The aim is to find the share of Ru replaced by Cd at which RuO2 (rutile) attains a distance to the site's neighbours of 1.966 Å (tolerance 0.010 Å). Calculations with r2SCAN+rVV10+SOC in the unnamed code are used to answer this. Calculations are available only at the following settings: 0, 6.25, 12.5 and 25 %.

A first calculation is made at 25 %, with the result 2.181 Å. An extreme setting was used for the first run, and the resulting value exceeded the target. The remaining settings all lie on one side of it. Of these, 12.5 % came next and gave 2.180 Å. Moving further in the same direction, the next run is made at 0 %, with the result 1.963 Å. With this result inside the tolerance, the search stops.